### The density across crystals that contain aluminium and the search for a desired value

There are 11 crystals that contain aluminium to choose from, and the aim is a density of 8.036 g/cm³, within 0.200 g/cm³. Each candidate's density is computed separately at the MACE-MPA-0 level in MACE.

For each candidate, the mean atomic mass is available beforehand, as shown below.

| candidate | structure | mean atomic mass (u) |
|---|---|---|
| Ti2Al3Cu | Cm | 40.0 |
| AlTlP2 | R3m | 73.3 |
| LiAlPI | P6_3mc | 47.9 |
| MgZrAl2O6 | R32 | 26.5 |
| Al2Ag2SO3 | C2 | 43.7 |
| AlCuRe2 | Pmmm | 115.7 |
| Al4Sb2AsP | Pm | 57.2 |
| AlGaInN3 | Cmc2_1 | 42.3 |
| AlCd2Cu | Pm | 78.8 |
| GaAlAs2 | Ima2 | 61.6 |
| Al2NiCuRu2 | P4mm | 63.1 |

In earlier results for crystals that contain aluminium, the mean atomic masses and densities have mostly risen together, a higher mean atomic mass usually meaning a higher density. The selection follows this pattern.

For AlGaInN3, the first crystal calculated, the density is 5.571 g/cm³. The value lies below the target, and Al2NiCuRu2, whose mean atomic mass of 63.1 u is higher, is tried next. The result is 8.109 g/cm³. As the value lies within the tolerance of the target, this crystal is the one sought, found after two runs.